The minimum direct gap of Mg3ZnSe4 (R-3m) should reach 2.091 eV, within 0.010 eV. The shear strain between [0001] and [1-100] needed for this is found from mBJ calculations in VASP. The geometries used here had been relaxed with PBEsol. Calculations are available only at the following settings: 0, +2.25, +4.5 and +6.75 %.

At 0 %, the first run yields 2.344 eV. A value that is too high at an extreme setting leaves one direction open. The search moves to +4.5 %, which gives 2.178 eV. By a linear estimate, the target lies at about +6.9 %. The next run uses the nearest available setting, +6.75 %, and gives 2.090 eV. This is within the tolerance, which ends the search after three runs.